The basal-plane phonon-limited resistivity at 300 K of crystals of two elements and the search for a given value

The question was which of 10 crystals of two elements has a basal-plane phonon-limited resistivity at 300 K of 5.22 μΩ cm, within 0.70 μΩ cm. The basal-plane phonon-limited resistivity at 300 K had to be calculated with PBEsol in the unnamed code for one candidate at a time.

For each candidate, the Drude plasma energy has been calculated previously and is given in the following table.

| candidate | structure | Drude plasma energy (eV) |
|---|---|---|
| Nb2W3 | R-3m | 7.0 |
| PtRu2 | CdI2 type | 8.1 |
| AgAu3 | P-3m1 | 8.4 |
| LuAu2 | I4/mmm | 5.2 |
| NbW2 | P-3m1 | 7.8 |
| TaRe2 | CdI2 type | 8.2 |
| Al4Co | I4/m | 5.1 |
| ScCu2 | I4/mmm | 4.7 |
| Al4Ag | I4/m | 9.5 |
| Hf2C | R-3m | 4.1 |

For crystals of two elements, earlier results indicate that the basal-plane phonon-limited resistivity at 300 K is mostly lower where the Drude plasma energy is higher. The choice of candidates followed this.

1. I began with LuAu2, whose basal-plane phonon-limited resistivity at 300 K came out as 8.40 μΩ cm.
2. That is too high, so I took a crystal with a higher Drude plasma energy next: Nb2W3, with a Drude plasma energy of 7.0 eV. It gave 4.81 μΩ cm.

This is the crystal sought. The search took two runs in total.